The question here is at which pressure the mean nearest-neighbour distance of GaCo (CsCl type) reaches 2.4072 Å, within 0.0030 Å, and calculations with PBEsol in the unnamed code are used to answer it. The calculations, however, can be carried out only at the settings 0, 5, 10, 15 and 20 GPa, and the answer must therefore be sought among these values.

The first run, at 0 GPa, gives 2.4594 Å.

It is known that pressure usually brings the atoms closer together. With the current value too high, this fixes the side on which the search must continue, and the run with 10 GPa returned 2.4229 Å.

Drawing a straight line through the last two points, one expects the target near 14.3 GPa. The run at 15 GPa, the nearest setting to this, yields 2.4072 Å.

The value is within the tolerance, so the search stops at this point.